Goal of this search: a maximum atomic spin moment of 1.77 μB for FeSe (Cmme), with a tolerance of 0.01 μB. The setting varied is biaxial strain in the (001) plane. Calculations use rVV10 in the unnamed plane-wave code. We may pick from -1.5, -0.75, 0, +0.75 and +1.5 %. No other setting can be run.

The search begins at +1.5 %, with a result of 2.00 μB. Because the first run sat at the end of the range and came out too high, only one side can be searched. +0.75 % is tried next. It yields 1.92 μB. Draw a straight line through the last two results. It hits the target at about -0.66 %. We run the nearest setting, -0.75 %, and get 1.77 μB. That is close enough to 1.77 μB. The search stops after three runs.